The target is a minimum direct gap of 0.628 eV for HgS (zinc blende), with a tolerance of 0.030 eV. Runs with WC in SIESTA 5.4.2 are made at different values of the thickness of a film with (110) faces until it is met. The atomic positions and cell shapes had been optimised with PBEsol in advance. No settings other than 6.3, 8.4, 10.4 and 12.5 Å can be run.

A first run at 8.4 Å gives 1.004 eV.

The value so far exceeds the target. To find the direction, a second run is made at 10.4 Å, which gives 0.774 eV.

Since the last step fell short, the setting is pushed further to 12.5 Å. The result is 0.642 eV.

This lies within the tolerance of the target, and the search ends.